## Formation energy of HfSn2SeS5 (single layer) as a function of share of S replaced by Te

We look for the share of S replaced by Te that gives HfSn2SeS5 (single layer) a formation energy of -0.4987 eV/atom, to within 0.0200 eV/atom. Each run is a PBEsol calculation in GPAW 26.7.0. Only a limited set of settings is available. It consists of 0, 20, 60, 80 and 100 %.

Run one is at 0 %. It yields -0.7657 eV/atom.

At the end of the range, the first run gave a value that is too low. That leaves settings on one side only. Next is 60 %, which gives -0.5113 eV/atom.

It meets the tolerance. In total the search took two runs.